A crystal with a target maximum zone-centre phonon frequency without LO shift among crystals with the rock-salt structure

The aim is to find which of 11 crystals with the rock-salt structure has a maximum zone-centre phonon frequency without LO shift of 194.2 cm⁻¹, within 20.0 cm⁻¹. The maximum zone-centre phonon frequency without LO shift is calculated for one candidate at a time, with PET-OMat-S in UPET. The candidates are listed below together with their bulk modulus. Each value is taken from earlier calculations.

| candidate | bulk modulus (GPa) |
|---|---|
| ScSb | 63.86 |
| ZrC | 217.71 |
| HgTe | 51.45 |
| HfN | 254.54 |
| LaSb | 49.52 |
| LaBi | 46.40 |
| NbC | 283.58 |
| YSe | 74.65 |
| InN | 150.30 |
| SrTe | 33.59 |
| YSb | 59.10 |

For crystals with the rock-salt structure, earlier results link bulk modulus and maximum zone-centre phonon frequency without LO shift. Those with a higher bulk modulus mostly have a higher maximum zone-centre phonon frequency without LO shift. This relation guides the choice.

YSb is calculated first. The result is 152.4 cm⁻¹.

Since the result is too low, YSe is chosen next for its higher bulk modulus of 74.65 GPa. It yields 200.2 cm⁻¹.

With this result, the target of 194.2 cm⁻¹ is met within the tolerance. The crystal sought has thus been found.